Matching a target bulk modulus among crystals of space group Fmm2 that contain phosphorus

The search covers 9 crystals of space group Fmm2 that contain phosphorus. The goal is a bulk modulus of 63 GPa, within 1 GPa. Each candidate is calculated in turn with PET-MAD-S 1.6 in UPET. The mean nearest-neighbour distance of each candidate is known from earlier calculations. The table lists it.

```
candidate    mean nearest-neighbour distance (Å)
Sc3AlGa4P8                                  2.41
Al3InSb2P2                                  2.50
Ga2In2Sb3P                                  2.55
AlIn3Sb2P2                                  2.54
Ga3InSb2P2                                  2.49
ScAl3Ga4P8                                  2.38
K2Na2Pb2PN3                                 2.47
Ga2In2SbP3                                  2.46
GaIn3Sb2P2                                  2.54
```

Earlier results on crystals of space group Fmm2 that contain phosphorus give a trend. Where the mean nearest-neighbour distance is larger, the bulk modulus is mostly lower. The choice of candidate follows it.

1. The search starts with K2Na2Pb2PN3, whose bulk modulus is 33 GPa.
2. That is too low. The next candidate has a smaller mean nearest-neighbour distance. It is ScAl3Ga4P8, at 2.38 Å, and it gives 78 GPa.
3. A straight line through the last two results puts the target at a mean nearest-neighbour distance of about 2.41 Å. Of the candidates left, Sc3AlGa4P8 is closest, at 2.41 Å. It gives 75 GPa.
4. The result lies above the target. Next is Ga2In2SbP3, with a larger mean nearest-neighbour distance of 2.46 Å. It gives 63 GPa.

This crystal matches the target. The search ends after four runs.